## Finding the pressure that gives NaSn2BiO6 (P4mm) the right lattice parameter a

Calculations with MACE-MPA-0 in MACE are used to track down the pressure at which the lattice parameter a of NaSn2BiO6 (P4mm) comes to 5.770 Å, allowing a margin of 0.004 Å. Because runs can only be performed at 0, 1.5, 3 and 4.5 GPa, the question comes down to choosing among these settings.

A first calculation at 0 GPa yields 5.821 Å. It is known that pressure usually shortens the lattice parameters. Since the value found so far is too high, the search shifts accordingly to 3 GPa, where the result is 5.769 Å. This result is close enough to the target of 5.770 Å, and the search stops. An interpolation between the runs puts the point of exactly 5.770 Å at roughly 2.94 GPa.